# Finding the pressure at which InGaZnO4 (R3m) reaches a wanted mean nearest-neighbour distance

We look for the pressure at which InGaZnO4 (R3m) has a mean nearest-neighbour distance of 1.9518 Å (to within 0.0030 Å), using r2SCAN+D3(BJ)-ATM in the unnamed code. Runs can be performed at 0, 2.5, 5 and 10 GPa, but not at any intermediate setting.

We start at 2.5 GPa, which gives 1.9682 Å. Given that pressure usually brings the atoms closer together, we step from a result that is too high to 5 GPa. There we find 1.9598 Å. Going further in the same direction, to 10 GPa, yields 1.9443 Å. No available setting meets the tolerance. The neighbours 5 GPa and 10 GPa bracket the target of 1.9518 Å, and 10 GPa comes closest at 1.9443 Å. Linear interpolation puts the target near 7.6 GPa.